## Search over pressure for a target density in K2TaNbO6 (P4/mmm)

Sought here is the pressure that gives K2TaNbO6 (P4/mmm) a density of 6.00 g/cm³ within 0.01 g/cm³. The values come from PET-MAD-S 1.6+D3(BJ) in UPET. Runs are possible only at 0, 2, 4 and 8 GPa.

With 8 GPa as the starting point, the value is 6.12 g/cm³. The value so far is too high. Since pressure raises the density, the next run moves to 2 GPa, which gives 5.94 g/cm³. From the last two results, a straight line suggests roughly 4.0 GPa. The nearest choice is 4 GPa, which gives 6.00 g/cm³. The target of 6.00 g/cm³ is met within the tolerance, and the search is complete after three runs.